We seek the strain along [11-20] under uniaxial stress at which AlBPN (P-6m2) has a mean nearest-neighbour distance of 1.8025 Å, to within 0.0020 Å. The mean nearest-neighbour distance is calculated with PET-MAD-S 1.6+D3(BJ) using UPET 0.3.1. Consider only -4.5, -3, -1.5 and 0 %, since runs at any other setting are not possible here.

A first calculation at 0 % gives 1.8139 Å.

The current result is too high. It is known that stretching a crystal usually moves its atoms apart. The search therefore moves to −1.5 %, which gives 1.8024 Å. The value 1.8024 Å at −1.5 % satisfies the condition. The search ends after two runs.